Among 12 films with (11-20) faces, I looked for one with an ionisation energy of 4.68 eV (within 0.05 eV), calculating the candidates one after another with PBEsol in SIESTA 5.4.2.

Earlier calculations already give the band gap for every candidate, as listed here:

```
candidate         crystal structure             film  band gap (eV)
YAlO3(11-20)                   P3m1            9.9 Å           3.39
AlGaAsN(11-20)                 P3m1            7.1 Å           0.57
Si3Ge2Sn(11-20)                P3m1  6.0 Å, H-capped           1.41
Zn4Se3S(11-20)                  R3m            3.9 Å           3.07
CuAgBrCl(11-20)                P3m1            6.0 Å           1.77
CaIn2P2(11-20)             P6_3/mmc            4.0 Å           0.67
LiInO2(11-20)                  R-3m            7.9 Å           1.33
InN(11-20)                 wurtzite            3.6 Å           1.30
Si2GeSnC2(11-20)               P3m1            3.5 Å           0.56
MgZn3O4(11-20)                  R3m            4.8 Å           2.05
SiGeSn2(11-20)                 P3m1  6.4 Å, H-capped           1.63
Ge3Sn(11-20)                    R3m  6.3 Å, H-capped           1.14
```

Among films with (11-20) faces, earlier results indicate that a larger band gap usually goes with a higher ionisation energy. That trend is used to guide the search.

1. AlGaAsN(11-20) was calculated first and gives an ionisation energy of 4.91 eV.
2. As the result lies above the target, the search continues with Si2GeSnC2(11-20), where the band gap is smaller at 0.56 eV, and obtains 4.65 eV.

Since this meets the target value 4.68 eV, the search is finished.